To find the strain along [001] under uniaxial stress that brings the band gap of GaIn4P5 (Imm2) to 0.713 eV (within 0.008 eV), a series of PBE+D3(BJ) calculations was run in Quantum ESPRESSO. All geometries come from an earlier relaxation with PBEsol. Only the following settings can be checked: -1.5, 0, +1.5 and +3 %.

First, at 0 %: 0.774 eV. That is too high, and one run does not show which way to go. A second run at -1.5 % gives 0.806 eV. Drawing a straight line through the last two results puts the target near +2.9 %. At +3 %, the nearest setting available, the result is 0.646 eV. A straight line through the last two runs reaches the target at about +1.1 %. The nearest available setting is +1.5 %, which gives 0.714 eV. This lies within tolerance of the target of 0.713 eV, and the search ends after four runs.